**Finding a crystal with a set transverse speed of sound among crystals of space group I-42d**

Among 12 crystals of space group I-42d, one with a transverse speed of sound of 2.32 km/s is sought. The tolerance is 0.09 km/s. Calculations use PBEsol in VASP and cover one candidate per run. For each candidate, the volume per atom was calculated earlier. The table below collects these values.

```
candidate	volume per atom (Å³)
GeO2	16.114
MgCdO2	13.876
SiS2	21.654
Be2SeS	15.495
GaCuSe2	21.524
ZrS2	29.132
AgAsN2	12.730
ZnSnSb2	31.079
GaAgTe2	29.822
NaAlSe2	25.783
CuBS2	13.778
Ga2BiP	25.069
```

Earlier results for crystals of space group I-42d show a trend. Those with a larger volume per atom mostly have a lower transverse speed of sound. This guides the choice of candidates.

1. Run 1: CuBS2. Result: 4.02 km/s.
2. The value lies above the target. So the next candidate should have a larger volume per atom. NaAlSe2 is chosen, at 25.783 Å³. Its result is 1.67 km/s.
3. The last two results define a straight line. It reaches the target near a volume per atom of 22.462 Å³. SiS2 is the nearest candidate left, at 21.654 Å³. It gives 2.87 km/s.
4. A linear estimate from the last two results gives a volume per atom of about 23.546 Å³. The closest remaining candidate is Ga2BiP, with 25.069 Å³. Its result is 2.34 km/s.

The condition is fulfilled by this crystal. No further candidates are examined.